### Germanium-doped crystals that contain silicon with a chosen substitution energy

This entry searches 10 germanium-doped crystals that contain silicon for one with a substitution energy of −0.18 eV, within 0.04 eV. Each candidate is calculated in turn with PET-OMat-S in UPET 0.3.1.

From earlier calculations, the candidates have the following values of change in volume per atom.

```
candidate,crystal structure,defect,change in volume (%)
Si3Sn,R3m,"Ge-doped, cell of 28 atoms",0.6
NiSi2,fluorite,"Ge-doped, cell of 24 atoms",1.1
Y2Si2O7,C2/m,"Ge-doped, cell of 33 atoms",1.4
BaSi2,P4_332,"Ge-doped, cell of 48 atoms",0.3
Fe3Si,Fm-3m,"Ge-doped, cell of 32 atoms",0.9
HfNi2Si2,I4/mmm,"Ge-doped, cell of 45 atoms",0.5
LaMg4Si3,P4/mmm,"Ge-doped, cell of 32 atoms",0.3
LaIrSi3,I4mm,"Ge-doped, cell of 25 atoms",0.8
V6GaSi,Pm-3,"Ge-doped, cell of 32 atoms",0.5
TiPt3Si4,Pm,"Ge-doped, cell of 32 atoms",0.7
```

In earlier results for germanium-doped crystals that contain silicon, the ones with a larger change in volume per atom mostly had a higher substitution energy as well. This serves as a guide for the search. The search starts with Ge-doped Fe3Si, which gives 0.90 eV. Since the result is above the target, a crystal with a smaller change in volume per atom comes next. Ge-doped Si3Sn, at 0.6 %, gives −0.14 eV. This crystal is within the tolerance, and the search is complete.